### Screening crystals of space group Cm that contain phosphorus for a target band gap

This search aimed to find, among 15 crystals of space group Cm that contain phosphorus, one whose band gap came within 0.04 eV of 0.60 eV. Each candidate was calculated in turn with PBE using Quantum ESPRESSO 7.5.

Earlier calculations had provided the formation energy for every candidate. These values are given in the following table.

```
candidate      formation energy (eV/atom)
Ga3As2P                           -0.3580
Al4SbAs2P                         -0.4096
In5Sb2As2P                        -0.1722
Ga8SbAsP6                         -0.3513
Ga3In2P5                          -0.3354
Al4Ga3InAs2P6                     -0.4619
Ga5AsP2N2                         -0.2533
Al5GaInAs6P                       -0.4409
Al2In4P3N3                        -0.1708
Al6Ga2SbP7                        -0.4908
Ga6In2SbAsP6                      -0.2941
Ni2PI                             -0.2016
In8SbP7                           -0.2034
Na5Sb5P6H2                        -0.0758
AlGa3Au2P6                        -0.1979
```

Earlier results for crystals of space group Cm that contain phosphorus showed that those with a higher formation energy mostly had a smaller band gap, and this guided the choice of candidates.

The search began with In8SbP7, which gave 0.00 eV.

The value fell short of the target, and Ga3As2P, whose formation energy of -0.3580 eV/atom was lower, was calculated next. It gave 0.57 eV.

The search therefore ended with this crystal, which came within the tolerance of the target.